Which of 9 crystals that contain oxygen has a band gap of 4.0 eV, within 0.1 eV? The band gap is calculated with PBE+D3 in CP2K, one candidate at a time. Earlier calculations give the mean nearest-neighbour distance for each candidate, as follows.

| candidate | structure | mean nearest-neighbour distance (Å) |
|---|---|---|
| SrAu2O4 | I4_1/a | 2.12 |
| Ba3Mg2ZnB3O9F3 | R3 | 1.77 |
| Ba3Mg2CdB3O9F3 | R3 | 1.78 |
| ZnCdSn2O6 | R3 | 2.09 |
| LuBiO3 | P3m1 | 2.30 |
| AlGaIn2O6 | P-6m2 | 1.98 |
| MgCdAs2O7 | C2 | 1.80 |
| Ba3CaMg2B3O9F3 | R3 | 1.78 |
| BaSn2PbO6 | I-42m | 2.23 |

Among crystals that contain oxygen, those with a larger mean nearest-neighbour distance have mostly had a smaller band gap in earlier results, and the search uses this.

Starting with AlGaIn2O6 gives a band gap of 1.6 eV.

The value lies below the target, so Ba3Mg2ZnB3O9F3 is chosen for its smaller mean nearest-neighbour distance, 1.77 Å. It yields 4.0 eV.

This meets the target within the tolerance, so the search ends here with this crystal.